We wanted to find the strain along [11-20] under uniaxial stress at which the volume per atom of InP (wurtzite) came to 25.49 Å³, within 0.02 Å³, and answered this with HSE06 calculations in the unnamed code. The available settings were -2.4, -1.6, -0.8 and 0 %, and no calculations were made between or beyond them.

A first run was made at 0 %. It gave 25.69 Å³.

At this stage the value was too high. It is known that stretching a crystal usually gives it more volume. The search therefore continued with -1.6 %, and the result was 25.49 Å³.

This was within the tolerance of the target, and the search ended after two runs.